**The pressure at which Hf2TiO6 (I4/mmm) reaches a target lattice parameter c**

The aim is to find the pressure at which the lattice parameter c of Hf2TiO6 (I4/mmm) reaches 14.79 Å, to within 0.01 Å. This is determined from calculations with PET-OMAD-S in UPET 0.3.1. The settings open to calculation are limited to 0, 4, 8 and 12 GPa.

Starting at 0 GPa, the result is 14.86 Å. At this stage the result is too high. It is known that pressure usually shortens the lattice parameters, so the search moved to 4 GPa, which gave 14.79 Å. As this is within the tolerance around the target, the search ends.